**Tuning the mean nearest-neighbour distance of Ge2SnPb (R3m) by strain along [0001] under uniaxial stress**

Aim: the strain along [0001] under uniaxial stress that brings the mean nearest-neighbour distance of Ge2SnPb (R3m) to 2.748 Å, within 0.001 Å. Method: RPBE in VASP. The protocol allows runs at -0.5, 0, +0.5 and +1 % and at no other settings.

At +1 %, the first calculation yields 2.759 Å.

So far the value is too high. It is known that stretching a crystal usually moves its atoms apart. I therefore choose 0 % as the next setting and obtain 2.751 Å.

From a straight line through the last two results, I expect the target near -0.37 %. At -0.5 %, the nearest setting I can use, the result is 2.748 Å.

This is within the tolerance, so I stop here.